You wanted to know which of the 12 crystals of space group Pm-3m has a transverse speed of sound of 2.000 km/s, within 0.100 km/s. Since the transverse speed of sound has to be calculated for one candidate at a time, I ran them one after another with PBE in Quantum ESPRESSO.

Each candidate's volume per atom was already available from earlier calculations, and the table below lists them.

| candidate | volume per atom (Å³) |
|---|---|
| Sc3GaN4 | 11.165 |
| ScRu3C | 13.519 |
| Li8SeO3 | 10.608 |
| Sn3PbTe4 | 33.519 |
| CsK3F4 | 22.433 |
| CsLi3F4 | 17.172 |
| YIn3N4 | 13.585 |
| CsNa3F4 | 18.880 |
| LiNi3C | 10.587 |
| Sc4SN3 | 13.036 |
| NbO | 12.646 |
| Sc3PbC | 18.927 |

Among crystals of space group Pm-3m, a larger volume per atom has mostly gone with a lower transverse speed of sound in earlier results, which helped decide which candidate to try.

To begin with I took Li8SeO3, which gave 3.496 km/s.

Being too high, the result pointed to a crystal with a larger volume per atom. That was CsNa3F4, at 18.880 Å³, with a result of 2.282 km/s.

A linear estimate from the last two results gives a volume per atom of roughly 20.802 Å³, so I took CsK3F4, the nearest of those left at 22.433 Å³, and got 2.126 km/s.

Since the result was above the target, I moved to Sn3PbTe4, with a larger volume per atom of 33.519 Å³, and got 1.999 km/s.

That matches 2.000 km/s, so this crystal is the one the search was after.